Screening crystals that contain silicon for a target transverse speed of sound

Which of 9 crystals that contain silicon reaches a transverse speed of sound of 4.213 km/s within 0.060 km/s? We answer this by calculating each candidate in turn with PBEsol in VASP. From earlier calculations, the volume per atom of each candidate is known:

| candidate | volume per atom (Å³) |
|---|---|
| MgSiAsP (I2_12_12_1) | 21.981 |
| WMoSi4 (Cmme) | 13.335 |
| HfTaSi2 (P4/mmm) | 17.507 |
| CoSi (C2/m) | 10.601 |
| SiGe2Sn (P-4m2) | 24.620 |
| RuSi (CsCl type) | 12.329 |
| NiIrSiGe (Pmm2) | 13.091 |
| ZnSiO3 (Imm2) | 8.768 |
| Ir3Si2 (P-3m1) | 14.056 |

Earlier results for crystals that contain silicon show that those with a larger volume per atom mostly have a lower transverse speed of sound. This guides the choice of candidates.

The search starts with Ir3Si2 and yields 2.755 km/s. Too low. The next candidate, ZnSiO3, has a smaller volume per atom (8.768 Å³) and yields 4.212 km/s. It is the crystal the search is after, so no further candidate is checked.